A crystal with a formation energy of -0.56 eV/atom within 0.10 eV/atom is sought among 10 crystals of space group I-4. The calculations, performed one candidate at a time, employ PBEsol in VASP.

Previously calculated values of the mean nearest-neighbour distance are available for all candidates and are reported in the table that follows.

| candidate | mean nearest-neighbour distance (Å) |
|---|---|
| Cu2ZnSnS4 | 2.3024 |
| CuAgHgGeS4 | 2.3254 |
| Hg5Te4Se | 2.7466 |
| LiAlGeO4 | 1.8022 |
| V4Ge5Sn | 2.4064 |
| Ca2SiGeN4 | 1.9355 |
| MgZnGe2Sb4 | 2.6616 |
| AlGa4Bi5 | 2.7416 |
| BaSrMo2O8 | 1.9205 |
| InCu2BS4 | 2.0936 |

Within crystals of space group I-4, a larger mean nearest-neighbour distance has mostly been found together with a higher formation energy in previous results, and this observation informs which candidate is examined next.

The initial candidate, MgZnGe2Sb4, returns a formation energy of 0.01 eV/atom. This result is too high, so a crystal with a smaller mean nearest-neighbour distance is chosen next: V4Ge5Sn, with a mean nearest-neighbour distance of 2.4064 Å. It gives 0.15 eV/atom. The result for V4Ge5Sn moved away from the target, contrary to the rule of thumb, indicating that the mean nearest-neighbour distance is not the only factor. The search continues. With the result too high, Cu2ZnSnS4 is selected for its smaller mean nearest-neighbour distance (2.3024 Å). Its calculated value is -0.49 eV/atom. This crystal is therefore the one sought, and the search ends after three runs.